To find the biaxial strain in the (0001) plane that gives GaAlP2 (R3m) a mean nearest-neighbour distance of 2.297 Å (within 0.002 Å), I ran a series of PBEsol calculations in SIESTA. The set of settings is fixed at -4.5, -3, -1.5 and 0 %, and runs outside that set are not possible.

The first calculation is at -3 % and yields 2.282 Å.

So far the result is too low, and because stretching a crystal usually moves its atoms apart, the search moves to -1.5 %. That run gives 2.296 Å.

That is within tolerance of the target, so the search stops here.